**Locating the thickness of a film with (100) faces at which NaMnP (P4/nmm) attains a prescribed net spin moment per atom**

This section follows a search for the thickness of a film with (100) faces that gives NaMnP (P4/nmm) a net spin moment per atom of 0.612 μB, within 0.010 μB, the net spin moment per atom being calculated with PBEsol in the unnamed code. The calculations, however, can be carried out only at the settings 5.6, 7.4, 9.3 and 11.1 Å, and the answer must therefore be sought among these values.

At 5.6 Å, the starting point, the result is 0.766 μB. The search began at an end of the available settings, where the result proved too high. With every remaining option on the opposite side, the natural next step was 7.4 Å, and it produced 0.661 μB. The change was in the right direction but fell short, and a run at 11.1 Å, further along, gives 0.568 μB. With the target bracketed by the runs at 7.4 Å and 11.1 Å, the next setting is 9.3 Å, lying between them. It yields 0.614 μB. The value is within the tolerance, so the search stops at this point.